Which of 15 crystals that contain zinc has a band gap of 0.6 eV, within 0.1 eV? We calculate the band gap one candidate at a time with PBE+D4 in CP2K 2026.2. All crystal structures used here come from an earlier relaxation with PBE.

For guidance, the known mean atomic mass of every candidate is listed here.

| candidate | structure | mean atomic mass (u) |
|---|---|---|
| MgZn2CdO4 | Cm | 41.43 |
| MgZn5O6 | P31m | 37.27 |
| ZnSiBi2 | R3m | 127.86 |
| CaZn5O6 | P31m | 38.58 |
| MgZnSi2N4 | Pc | 25.24 |
| ZnO | zinc blende | 40.69 |
| ZnCdSe2 | P6_3mc | 83.93 |
| Zn4CdTe5 | I-4m2 | 101.19 |
| MgZn4S5 | R3m | 44.61 |
| Zn5Se3S2 | I-4m2 | 62.79 |
| MgZn3O4 | P-43m | 35.56 |
| Mg2Zn3CdO6 | C2 | 37.76 |
| InGaZnO4 | R3m | 44.85 |
| Zn2CdHgSe4 | P3m1 | 94.96 |
| ZnHgO2 | Cmmm | 74.49 |

The choice is guided by earlier results for crystals that contain zinc: where the mean atomic mass is higher, the band gap is mostly smaller.

Starting from InGaZnO4, the calculated band gap is 1.1 eV. The value lies above the target. Next is Zn5Se3S2, whose mean atomic mass of 62.79 u is higher, and it gives 1.4 eV. This run on Zn5Se3S2 went the wrong way, showing that mean atomic mass is not the only factor. We continue the search. With the result too high, we turn to Zn2CdHgSe4, which has a higher mean atomic mass (94.96 u). Result: 0.0 eV. A linear estimate based on the last two results gives a mean atomic mass of about 81.17 u. Of the remaining crystals, ZnCdSe2 is closest at 83.93 u, and its result is 0.6 eV. Here the search ends, since this is the crystal that was looked for.